Target: a minimum direct gap of 5.706 eV for ScAlGa2O6 (P1), within 0.006 eV. Setting to vary: biaxial strain in the (100) plane. Each value is calculated with PBE0+D3(BJ)-ATM in the unnamed code. These calculations start from structures relaxed with PBEsol. The setting is limited to a fixed set. It can take 0, +0.5, +1 and +1.5 %, and nothing in between.

At 0 %, the first run gives 5.824 eV. The first run used the setting at one end of the range, and its value came out too high. Only settings on one side remain, so +0.5 % is next. It gives 5.786 eV. The linear estimate from the last two runs is about +1.55 %. We take +1.5 %, the closest available setting. The result is 5.705 eV. This meets the target of 5.706 eV. The search took three runs.